**Dependence of the lattice parameter c of ZnS (R3m) on the pressure**

The aim is to find the pressure at which the lattice parameter c of ZnS (R3m) reaches 46.43 Å, within 0.07 Å. Calculations with PBEsol in Quantum ESPRESSO are used to answer this. Calculations are available only at the settings 0, 3, 6 and 9 GPa.

Starting at 3 GPa, the calculation produces 45.92 Å.

It is established that pressure usually shortens the lattice parameters. Since the value so far is too low, the search moved to 0 GPa, where the calculation gave 46.43 Å.

This meets the target of 46.43 Å within the tolerance, and the search concludes after two runs.